Target: an elastic constant C44 of 119.13 GPa, within 4.00 GPa. Candidates: 11 crystals that contain hafnium. Each is calculated in turn with vdW-DF-cx in SIESTA 5.4.2. The following table gives the volume per atom of the candidates. These values come from earlier calculations.

| candidate | structure | volume per atom (Å³) |
|---|---|---|
| HfSnC2 | P-4m2 | 16.243 |
| HfTe2 | CdI2 type | 29.819 |
| HfWN2 | P-6m2 | 10.814 |
| HfSe2 | CdI2 type | 24.300 |
| HfPtSi | half-Heusler | 18.594 |
| LiHfAlPd | F-43m | 15.622 |
| HfO2 | P4_2/nmc | 11.039 |
| HfS2 | CdI2 type | 21.848 |
| HfMoN2 | P-6m2 | 10.728 |
| HfNiSi | half-Heusler | 15.856 |
| HfN | rock salt | 11.540 |

Guide for the search: earlier results for crystals that contain hafnium. In these, the elastic constant C44 is mostly lower where the volume per atom is larger.

1. First, HfS2 is tried. Its elastic constant C44 is 12.50 GPa.
2. The last result is too low. A crystal with a smaller volume per atom is next. This is HfMoN2, with a volume per atom of 10.728 Å³. It gives 115.66 GPa.

The tolerance is met. This crystal is the result of the search.